**Locating a prescribed band gap within crystals that contain titanium**

We seek, among 9 crystals that contain titanium, a crystal whose band gap is 4.387 eV, to within 0.070 eV. Candidates are calculated one after another with G0W0@PBEsol in VASP. The calculations start from structures relaxed with another method, HSE06.

We know the mean atomic mass of all candidates beforehand. It is given in the table.

| candidate | structure | mean atomic mass (u) |
|---|---|---|
| Ba2ZrTiO6 | P4mm | 51.0 |
| Ca2TiPtO6 | I4/m | 41.9 |
| SrSc2TiO6 | P4/mmm | 32.1 |
| Ba2HfTiO6 | P4mm | 59.7 |
| TiZn2SnO6 | R3 | 39.3 |
| PbTiO3 | P4mm | 60.6 |
| Sr2TiPtO6 | I4/m | 51.4 |
| Ba2TiSnO6 | P4mm | 53.7 |
| SrCaTiPtO6 | I-4 | 46.7 |

Earlier work on crystals that contain titanium shows a common tendency. Those with the higher mean atomic mass mostly also have the larger band gap. The next candidate is chosen with this in mind. For TiZn2SnO6, the first candidate, the calculation yields 4.304 eV. The result falls short of the target. We therefore turn to Ca2TiPtO6, whose mean atomic mass of 41.9 u is higher. Its value is 2.540 eV. The result for Ca2TiPtO6 moved away from the target, against the rule of thumb. The mean atomic mass is evidently not all that counts. The search continues. Since the value is too low, the next candidate should have a higher mean atomic mass. For Ba2HfTiO6 (59.7 u), the result is 4.318 eV. This value is close enough to the target of 4.387 eV. The search among the crystals ends here.